### A target mean nearest-neighbour distance among crystals of space group R3m

Among 13 crystals of space group R3m, we search for one with a mean nearest-neighbour distance of 2.137 Å within 0.020 Å. Candidates are computed one by one using PBEsol in GPAW.

Each candidate's mean atomic mass, available beforehand, is tabulated below.

```
candidate     mean atomic mass (u)
Ta2NbCo9                      82.1
ZrGe2SnO6                     45.1
TiNbCN                        41.7
HfZnP2                        76.5
TiSn3TeSe3S4                  74.7
YZrHCl                        54.1
LiFe6Ge3Sn                    61.7
MnAgBr2                       80.7
Li3NbTeS3                     42.2
TaMoCN                        75.7
AlGaSbAs                      73.3
LiScTe2                       76.8
Sc2TeSeO                      62.5
```

The choice of candidates relies on a trend from earlier results for crystals of space group R3m: a higher mean atomic mass mostly goes with a larger mean nearest-neighbour distance. Starting with TiSn3TeSe3S4 yields 2.556 Å. Since the value is too high, Li3NbTeS3 is tried next, having a lower mean atomic mass of 42.2 u. It yields 2.381 Å. Next is TiNbCN, whose mean atomic mass of 41.7 u is lower. Its result is 2.147 Å. Since this agrees with the target of 2.137 Å, the search ends with this crystal.